Which pressure brings the minimum optical phonon frequency of CoSi2 (fluorite) to 327.68 cm⁻¹? We accept results within 1.00 cm⁻¹. Each run is done with UPET 0.3.1 at the PET-OMat-S level. Only the settings 0, 3, 6 and 12 GPa are available for runs.

The first run, at 0 GPa, gives 318.51 cm⁻¹.

Run one sat at the edge of the available settings. The value it gave was too low. So the search can only move one way from here. Next up is 3 GPa, which gives 327.01 cm⁻¹.

That is close enough to 327.68 cm⁻¹. We stop after two runs.